### Elastic constant C44 across crystals with the wurtzite structure and choice of a crystal with the wanted value

The aim is to identify, among 13 crystals with the wurtzite structure, one with an elastic constant C44 of 316.23 GPa (within 4.00 GPa), calculating candidates one after another with PET-OMAD-S in UPET. For reference, the table below lists the mean nearest-neighbour distance of all candidates, taken from earlier calculations.

```
candidate  mean nearest-neighbour distance (Å)
ZnS                                      2.319
AlSb                                     2.662
AlAs                                     2.456
BN                                       1.559
BeO                                      1.645
CdTe                                     2.812
BAs                                      2.065
LiF                                      1.864
MgTe                                     2.785
CuBr                                     2.411
InP                                      2.544
CuI                                      2.574
InSb                                     2.820
```

For crystals with the wurtzite structure, earlier results indicate that the elastic constant C44 is mostly lower where the mean nearest-neighbour distance is larger. This relation was used to choose candidates.

1. The search opens with CuI, whose elastic constant C44 comes out at 13.25 GPa.
2. Since the value falls short, a candidate with a smaller mean nearest-neighbour distance comes next. That is BN (1.559 Å), which gives 313.86 GPa.

The search thus ends with this crystal, which meets the target within the tolerance.